The task is to find the share of Ni replaced by Co at which the volume per atom of NiSi2 (fluorite) reaches 12.98 Å³, within 0.03 Å³. We answer it with PBE calculations in the unnamed code. Here the available settings are 0, 25, 50, 75 and 100 %, and results exist for no others.

The first run, at 75 %, gives 12.91 Å³. This is too low, and with a single run it is not clear which way to go, so a second run is made at 100 %. It gives 12.82 Å³. A linear estimate based on the last two runs gives about 56 %. The nearest possible setting, 50 %, yields 13.00 Å³. This is within the tolerance, so the search ends here after three runs.

The table below lists every run described above, in the order in which it was carried out.

```
share replaced (%)  volume per atom (Å³)
75                                 12.91
100                                12.82
50                                 13.00
```